Finding the biaxial strain in the (001) plane that gives SnPbO3 (I4/mcm) a chosen volume per atom

At what biaxial strain in the (001) plane does the volume per atom of SnPbO3 (I4/mcm) come to 13.75 Å³, within 0.02 Å³? I answered this with PET-MAD-S 1.6 calculations in UPET. Because the available runs cover just -1.5, -0.75, 0, +0.75 and +1.5 %, the question can only be answered to the resolution of these settings.

A first run was made at 0 %, and the result is 13.51 Å³. It is known that stretching a crystal usually gives it more volume. As the result up to this point was too low, this pointed towards +0.75 %, which gave 13.63 Å³. A linear estimate based on the last two runs gives about +1.50 %. The nearest available setting is +1.5 %, and there the result is 13.76 Å³. This meets the target: at +1.5 % the value is 13.76 Å³, after three runs in total.